This search goes through 13 crystals that contain sulfur, calculating the effective electron mass of each in turn with PBE in Quantum ESPRESSO, until one reaches 0.560 mₑ within 0.040 mₑ. Listed below is the minimum direct gap for each candidate, taken from earlier calculations.

```
candidate,structure,minimum direct gap (eV)
Al3GaS6,R3,2.1
SrCaTeS,R3m,2.3
Ba2YCu5S6,C2/m,1.1
ZrSO,P4/nmm,0.8
Li2AsPS6,Cm,1.7
CaPbS2,P4/mmm,0.8
Zn4CdS5,I-4m2,1.7
Mg3TeSeS,Imm2,2.0
Zn4CdTe2S3,R3m,0.3
Zn3Te2S,Cm,0.6
CsLiH4SO5,Cm,4.9
ZnPbS2,P3m1,1.7
BeCd2HgS4,Pm,1.0
```

Among crystals that contain sulfur, earlier results show that a larger minimum direct gap mostly goes with a larger effective electron mass, and the choice follows this.

A first calculation, for CsLiH4SO5, returns 1.180 mₑ. That is too high, so a crystal with a smaller minimum direct gap is next: Al3GaS6, whose minimum direct gap is 2.1 eV. It gives 0.686 mₑ. Drawing a straight line through the last two points suggests a minimum direct gap of roughly 1.4 eV, so Ba2YCu5S6 (1.1 eV) is next. It gives 0.583 mₑ. This crystal is the one sought, matching 0.560 mₑ. The search ends after three runs.